Tuning the volume per atom of AlGa2In2As5 (R3m) by biaxial strain in the (0001) plane

Calculations with GFN1-xTB, run in tblite, were set up to find the biaxial strain in the (0001) plane at which the volume per atom of AlGa2In2As5 (R3m) reached 25.087 Å³, give or take 0.050 Å³. Only a fixed set of settings was available for the simulations: 0, +1, +2 and +3 %.

At 0 %, the starting point, the result was 24.463 Å³. With the current value too low, the search drew on a basic fact: stretching a crystal usually gives it more volume. Following it, the next run was made at +1 % and gave 24.770 Å³.

According to a linear estimate from the last two points, the target lay at about +2.0 %. The run at +2 %, the nearest setting, gave 25.076 Å³. This matched 25.087 Å³ closely enough, and the search was complete.